One at a time, 9 films that contain carbon are examined with PBEsol in VASP to find a crystal whose work function comes to 3.1 eV, within 0.1 eV.

The following table gives the mean nearest-neighbour distance for every candidate, taken from earlier calculations.

| candidate | crystal structure | film | mean nearest-neighbour distance (Å) |
|---|---|---|---|
| TaNbC(11-20) | P3m1 | 4.7 Å | 2.09 |
| TaNb2CN2(010) | Imm2 | 8.8 Å | 2.14 |
| Zr2CN(11-20) | R-3m | 8.2 Å | 2.20 |
| TaSiC2(11-20) | P3m1 | 6.4 Å | 1.89 |
| Ta2CN(11-20) | P3m1 | 4.8 Å | 2.01 |
| Ti4CN3(110) | P4/mmm | 8.5 Å | 2.03 |
| ZrHf2C3(001) | Immm | 19.6 Å | 2.27 |
| TiTaCN(11-20) | R3m | 6.1 Å | 2.05 |
| TaVC(11-20) | P3m1 | 4.5 Å | 2.01 |

The choice of candidates is guided by a trend seen in earlier results for films that contain carbon, in which a larger mean nearest-neighbour distance is mostly accompanied by a smaller work function.

The first candidate is TaNb2CN2(010), whose work function comes out as 3.3 eV.

The last result lies above the target, which points to a crystal with a larger mean nearest-neighbour distance. Zr2CN(11-20), at 2.20 Å, produces 3.1 eV.

This is the crystal the search was meant to find, and it took two runs to reach it.